## Screening of crystals that contain gallium by band gap

Among 13 crystals that contain gallium, the one with a band gap of 0.36 eV, within 0.05 eV, is sought. The band gap is calculated with optB88-vdW in SIESTA for one candidate at a time. The geometries are those obtained from an earlier relaxation with r2SCAN. Known values of the mean atomic mass for the candidates are collected in the table below.

| candidate | mean atomic mass (u) |
|---|---|
| GaN (rock salt) | 41.9 |
| Ga2S3 (C2/m) | 47.1 |
| GaIn3Sb2As2 (Cm) | 100.9 |
| GaHgSe2 (I4/mcm) | 107.1 |
| LaGa5Ir (P4/mmm) | 97.1 |
| NbGaO4 (C2/m) | 37.8 |
| Ga3Ge2 (P4/mbm) | 70.9 |
| InGaZnO4 (R3m) | 44.8 |
| Y3Sc2GaN6 (P2/m) | 42.5 |
| TiGa5Cu2 (I4/mmm) | 65.4 |
| YScGaN3 (C2/m) | 40.9 |
| Y6Sc4GaInN12 (C2/m) | 44.4 |
| GaSb4As5 (Cm) | 93.1 |

In earlier results for crystals that contain gallium, the band gap is mostly smaller when the mean atomic mass is higher. The selection of candidates is based on this. As the first candidate, Ga3Ge2 is calculated, and its band gap comes out as 0.00 eV. This result is below the target, so a crystal with a lower mean atomic mass is taken next: Ga2S3, whose mean atomic mass is 47.1 u. It gives 0.35 eV. The search ends here, since this crystal reaches the target of 0.36 eV within the tolerance after two runs.